We looked for a refractive index of 1.432, within 0.040, among 11 crystals of space group P4_2/mnm. One candidate at a time was calculated with PBEsol in VASP.

The table below lists the minimum direct gap of each candidate, taken from earlier calculations.

| candidate | minimum direct gap (eV) |
|---|---|
| ZrO2 | 3.587 |
| BaO | 1.845 |
| MgTe | 2.343 |
| Li2PtF6 | 2.450 |
| MgP2O6 | 2.590 |
| MgF2 | 6.915 |
| HfO2 | 3.886 |
| ZnSe | 1.369 |
| MgNb2O6 | 2.274 |
| TiO2 | 1.831 |
| Ta2ZnO6 | 2.804 |

Among crystals of space group P4_2/mnm, a larger minimum direct gap mostly goes with a lower refractive index, according to earlier results. We use this to guide the search. We started with MgTe, which gave 2.307. Since the value was above the target, we chose a crystal with a larger minimum direct gap. The choice was MgF2, at 6.915 eV, which gave 1.414. It is therefore the crystal that was looked for. The search required two runs.